**Dependence of the volume per atom of Co (hcp) on biaxial strain in the (0001) plane**

For Co (hcp), the biaxial strain in the (0001) plane that gives a volume per atom of 10.65 Å³ within 0.02 Å³ is determined with PBE, using VASP 6.6.1. Runs are restricted to -0.8, 0, +0.8 and +1.6 %.

The first run, at 0 %, gives 10.79 Å³. Because stretching a crystal usually gives it more volume, and the value so far is too high, the search was moved to -0.8 %. A value of 10.66 Å³ was found. This is within the tolerance, and the search ends after two runs.